**Dependence of the minimum direct gap of MgZnCl4 (C2/m) on biaxial strain in the (100) plane**

A target minimum direct gap of 3.92 eV, with a tolerance of 0.03 eV, is set for MgZnCl4 (C2/m). The required biaxial strain in the (100) plane is located by calculations with LDA in CP2K 2026.2. All structures had previously been relaxed using PBE+D3(BJ). Only the settings 0, +1.2, +2.4 and +3.6 % are available for runs.

A value of 4.26 eV results from the initial run at 0 %. +1.2 % was chosen next and gave 4.09 eV. It was selected because the first run, made at an extreme setting, gave a value that was too high, which leaves only the settings on one side.

By linear estimate, the target should be reached at about +2.4 %. The next run is therefore made at +2.4 %, which gives 3.92 eV. With this, 3.92 eV is reached within the tolerance, and no further setting is tried.

The runs are summarized in the following table in order of execution.

| strain (%) | minimum direct gap (eV) |
|---|---|
| 0 | 4.26 |
| 1.2 | 4.09 |
| 2.4 | 3.92 |